Which biaxial strain in the (010) plane brings the volume per atom of Mo3SnSe4S4 (Pmm2) to 19.545 Å³, within 0.030 Å³, was established by successive PBE+D3(BJ) calculations with VASP 6.6.1. Calculations are available only at -2.25, -1.5, -0.75 and 0 %, so the search is confined to these settings.

At 0 %, the initial run yields 19.928 Å³. Because stretching a crystal usually gives it more volume, a result that is too high points to the side of the range where -0.75 % lies, and the run at that setting gave 19.723 Å³. A straight line through the last two results reaches the target at about -1.40 %. The nearest available setting is -1.5 %, which gives 19.525 Å³. That result falls within the tolerance, which brought the search to an end.